The search covers 10 crystals of 5 elements and seeks an effective hole mass of 1.60 mₑ, within 0.08 mₑ. Each step is one r2SCAN calculation in VASP. Earlier calculations give the band gap of each candidate:

```
candidate               band gap (eV)
AlGa2InSb2As2 (Cm)              0.459
Mg2ZnCdHg2Te6 (Pmm2)            1.055
PbP2H5CI3 (Amm2)                1.093
Mg2ZnCd2HgTe6 (C2)              1.355
Cs2AgBiI2Br4 (I4/mmm)           1.324
Mg2ZrHfTi2O10 (Cm)              3.482
YAl2CNO (R-3m)                  0.555
YScAlInN4 (Pm)                  1.816
Sc3Al3Ga2B4N12 (P3)             2.189
Cs2CdSnBr2Cl4 (I4/mmm)          1.865
```

Guide: among crystals of 5 elements, earlier results link a larger band gap with a larger effective hole mass in most cases. Starting with Mg2ZnCdHg2Te6, the calculation gives 0.23 mₑ. The value falls short of the target, so the choice moves to a larger band gap. Cs2CdSnBr2Cl4 (1.865 eV) gives 0.53 mₑ. Since the value is too low, the next candidate has a larger band gap: Mg2ZrHfTi2O10, with 3.482 eV. Result: 3.07 mₑ. By a straight line through the last two points, the target lies near a band gap of 2.546 eV. Sc3Al3Ga2B4N12, with 2.189 eV, comes closest and gives 1.17 mₑ. All four runs are done, and none gives the wanted crystal. By the search rule and the results, its band gap should be between 2.189 eV and 3.482 eV, but no untried candidate falls there. The closest result was 1.17 mₑ, for Sc3Al3Ga2B4N12.